The question is which strain along [001] under uniaxial stress brings the volume per atom of ZrCu (Cm) to 17.28 Å³, within 0.01 Å³. Calculations with r2SCAN in VASP 6.6.1 answer it. Runs are possible only at -4.5, -3, -1.5 and 0 %.

The search starts at 0 %. The result is 17.37 Å³. So far the result is too high. Since stretching a crystal usually gives it more volume, the next setting is -3 %. It gave 17.28 Å³. This matches the target within the tolerance. The search ends here.